## A crystal with a given band gap among crystals of space group R-3m that contain selenium

Among 13 crystals of space group R-3m that contain selenium, we look for one with a band gap of 2.1 eV, to within 0.1 eV. Candidates are calculated one after another with mBJ in VASP. The geometries are those obtained by relaxing each crystal with PBEsol.

The table below lists the mean atomic mass of every candidate, known beforehand.

```
candidate   mean atomic mass (u)
Mg6ZnSe7                      55
Mg8TeSe4S3                    46
Sn2SeS                        87
CdSnSe2                       97
Pb4SeS3                      125
Pb2SeS                       131
Mg2SeS                        40
Pb4Se3S                      137
Mg2ZnCdSe4                    68
Mg2TeSe                       64
ZnPb3Se4                     125
Sn2TeSe                      111
NaInSe2                       74
```

Among crystals of space group R-3m that contain selenium, a higher mean atomic mass mostly goes with a smaller band gap, as earlier results show. The search uses this to pick candidates. Starting with ZnPb3Se4, the band gap comes out as 0.6 eV. Below the target: the next choice is NaInSe2, with a lower mean atomic mass of 74 u, giving 2.1 eV. The search ends with NaInSe2, whose value of 2.1 eV meets the target of 2.1 eV.